The search covers 11 crystals that contain carbon, with the goal of a density of 2.31 g/cm³ within 0.30 g/cm³. One candidate at a time is calculated with SevenNet-0, run in SevenNet 0.13.0. The mean atomic mass of each candidate is known beforehand and appears in the table below.

| candidate | structure | mean atomic mass (u) |
|---|---|---|
| TaVC2 | R-3m | 63.98 |
| LaNi2B2C | I4/mmm | 48.32 |
| Si4Ge3C | P3m1 | 42.78 |
| Si7GeC8 | Cm | 22.83 |
| RbC8 | Fddd | 20.17 |
| InC | wurtzite | 63.42 |
| Na2SiSnCO7 | P2_1/m | 26.40 |
| Ta2NbC3 | Immm | 81.81 |
| Ti2CN | P4/mmm | 30.44 |
| Si5Ge8Sn6C | Pm | 72.29 |
| CsLuC2O6 | C2/c | 42.79 |

Among crystals that contain carbon, a higher mean atomic mass has mostly gone together with a higher density in earlier results, and the search uses this as a guide. The first calculation, for TaVC2, yields a density of 10.43 g/cm³. As the result exceeds the target, we turn to a crystal with a lower mean atomic mass, namely RbC8 (20.17 u), which yields 2.44 g/cm³. That value is close enough to the target of 2.31 g/cm³, so this crystal is the one sought.